For InAg3 (Cu3Au type), we look for the strain along [111] under uniaxial stress that gives a Fermi velocity of 12.44 ×10⁵ m/s, accepting a deviation of 0.02 ×10⁵ m/s. The runs are done with VASP at the PBEsol level. For this question, only the settings 0, +1.2, +2.4 and +3.6 % are open to us in the runs.

We begin with 0 %, which yields 12.67 ×10⁵ m/s. The first run used a setting at one end of the available range, and its result came out too high. Only settings on one side are left to try, so the next run uses +1.2 %. It gives 12.56 ×10⁵ m/s.

Drawing a straight line through the last two results, we expect the target near +2.5 %. The closest setting we can use is +2.4 %. It gives 12.43 ×10⁵ m/s. With this, the target of 12.44 ×10⁵ m/s is met within the tolerance, and the search stops.